## Selection of a crystal from crystals that contain zinc by its minimum direct gap

Sought: a crystal among 14 crystals that contain zinc whose minimum direct gap is 5.9 eV, within 0.2 eV. The minimum direct gap is obtained with HSE06 in VASP, for one candidate at a time. Prior to these calculations, all structures were relaxed with PBEsol. Known values of the mean atomic mass for the candidates are given in the following table.

\begin{tabular}{lr}
\hline
candidate & mean atomic mass (u) \\
\hline
ZnBe3Se2S2 (P3m1) & 39.31 \\
Zn2Al3GaO8 (R-3m) & 29.24 \\
Zn4Te2SeS (Cm) & 78.47 \\
ZnPb3Se4 (P3m1) & 125.36 \\
MgZnCd2O4 (P3m1) & 47.31 \\
ZnPb4TeSe4 (P3m1) & 133.77 \\
ZnSiCS (R3m) & 34.38 \\
Li4MgZnSiGeO8 (Pm) & 21.63 \\
Mg3ZnO4 (P4/mmm) & 25.29 \\
TiZnO3 (R-3) & 32.25 \\
ZnIn6SiN8 (Pm) & 55.90 \\
ZnSe (wurtzite) & 72.18 \\
ZnCd5S6 (P3m1) & 68.32 \\
ZnSi2SnO7 (C2) & 32.02 \\
\hline
\end{tabular}

Earlier results for crystals that contain zinc show that those with a higher mean atomic mass mostly have a smaller minimum direct gap. This was used to guide the choice of candidates.

First, ZnSi2SnO7 is calculated, giving a minimum direct gap of 5.2 eV. With the result too low, Li4MgZnSiGeO8 is taken next, as its mean atomic mass of 21.63 u is lower. It gives 5.8 eV. The target 5.9 eV is thereby met, so this crystal was taken as the one looked for.